We look for the biaxial strain in the (110) plane that brings the strain normal to the plane of Ga2Pt (antifluorite) to 1.27 % (tolerance 0.30 %), using PET-OMAD-S in UPET 0.3.1. Runs are possible only at -2, -1, +1 and +2 %.

We start at +2 % and get -2.70 %. The value so far is too low. Since a crystal that is stretched in a plane usually gets thinner across it, the next run uses +1 %. It gives -1.25 %. By a straight line through the two latest runs, the target falls at about -0.7 %. The closest setting, -1 %, yields 1.23 %. With this result inside the tolerance, the search ends. It takes three runs in all.